The aim is to find, among 12 crystals of three elements, a crystal whose formation energy is -2.019 eV/atom to within 0.100 eV/atom. Candidates were calculated one after another using PBE+U in VASP.

The table below lists the mean atomic mass of each candidate, which is already known.

```
candidate	mean atomic mass (u)
FeBi2O4 (P4/ncc)	76.83
Eu2Fe17B3 (R-3m)	58.44
K3Ni2F9 (P6_3/mmc)	28.98
V2Zn2O7 (C2/c)	31.33
Li3VF6 (P2_1/c)	18.57
EuAl6Fe6 (Immm)	49.92
Cr7PtO12 (R-3)	37.55
Na5NiF8 (C2/m)	23.26
NaCrF4 (P2_1/c)	25.16
AlNi2F9 (P-3m1)	26.28
CoCu6O4 (P4_2/nmc)	45.84
Mn2MoO6 (P4_2/mnm)	33.54
```

In earlier results for crystals of three elements, crystals with a higher mean atomic mass have mostly shown a higher formation energy. This observation is used to choose among the candidates.

The first candidate is FeBi2O4, whose formation energy comes out as -1.600 eV/atom. The next candidate is Eu2Fe17B3, selected for its lower mean atomic mass of 58.44 u, since the previous value was too high. Its result is 0.051 eV/atom. Contrary to the rule of thumb, the result for Eu2Fe17B3 moved away from the target, so the mean atomic mass is evidently not the only factor. The search continues. As the result exceeds the target, the search moves to a lower mean atomic mass. The next candidate, AlNi2F9 (26.28 u), yields -2.523 eV/atom. Linear estimate from the last two results: a mean atomic mass of about 32.58 u. The closest remaining candidate is Mn2MoO6, at 33.54 u. It gives -1.984 eV/atom. Since the value is within the tolerance, this crystal is identified as the one sought, and no further candidates need to be examined.